**Finding a wanted elastic constant C11 among crystals of space group P3m1 that contain iridium**

Which of 14 crystals of space group P3m1 that contain iridium has an elastic constant C11 of 367.1 GPa, within 10.0 GPa? Each candidate is calculated in turn. The calculations use PET-OMat-S in UPET 0.3.1. The table below shows the formation energy for each candidate. These values come from earlier calculations.

| candidate | formation energy (eV/atom) |
|---|---|
| Al3CoNiIr | -0.7110 |
| Al4Ir2Ru2Mo | -0.1723 |
| Ni2AgIr3 | 0.1791 |
| AlCuIr | -0.2364 |
| Co3IrRu3 | 0.0811 |
| NiAgIr2 | 0.2249 |
| TiAlIr | -0.4327 |
| NiCuIr | 0.0736 |
| CoIrRuSi6 | -0.3953 |
| Ni2CuIr3 | 0.0966 |
| NiIrRu | 0.0714 |
| CuAg2Ir3 | 0.1982 |
| Co5Ir5Ru2 | 0.0748 |
| AlCuIr2 | -0.1384 |

Among crystals of space group P3m1 that contain iridium, a higher formation energy mostly goes with a higher elastic constant C11. Earlier results show this. The choice of candidate follows from it. The opening candidate is Co3IrRu3, with a result of 448.0 GPa. Too high. The next pick is Al4Ir2Ru2Mo, whose formation energy is lower, at -0.1723 eV/atom. The result is 200.3 GPa. Drawn straight through the last two results, the line meets the target near -0.0017 eV/atom in formation energy. NiIrRu comes nearest of the rest, at 0.0714 eV/atom. The value is 505.7 GPa. Linear estimate: the target lies at a formation energy of about -0.0392 eV/atom. Among those left, AlCuIr2 is closest, with -0.1384 eV/atom. It gives 374.0 GPa. It matches the target of 367.1 GPa. The search stops after four runs.